The task is to find the share of Ga replaced by Al that gives Ga2O3 (R-3c) a density of 5.613 g/cm³ within 0.100 g/cm³. Each run is a PBE calculation in the unnamed code. Runs are restricted to the following settings: 0, 25, 50, 75 and 100 %.

The first run is at 0 % and gives 6.188 g/cm³.
The first result, taken at the outermost setting, exceeded the target. The search can only move one way from there, so 50 % followed, giving 5.128 g/cm³.
A linear estimate from the last two points puts the target near 27 %. The closest setting that can be run is 25 %, and it gives 5.674 g/cm³.
That meets the target within the tolerance, and the search ends there.